**Adjusting biaxial strain in its plane to reach a target ionisation energy for ZrHf2S6 (single layer)**

At which biaxial strain in its plane does the ionisation energy of ZrHf2S6 (single layer) reach 6.376 eV, within 0.020 eV? I answer this with rev-vdW-DF2 calculations in CP2K 2026.2. The geometries come from a prior relaxation carried out with PBEsol. In this workflow I am limited to the settings -2, -1, 0, +1 and +2 %.

My first run is at 0 % and gives 6.561 eV. Too high so far. I need a second point to see the direction, and the run at +2 % gives 6.701 eV. Drawing a straight line through the last two points, I expect the target at about -2.6 %. The run at -2 %, the nearest setting, gives 6.390 eV. That is within the tolerance, so the search stops here.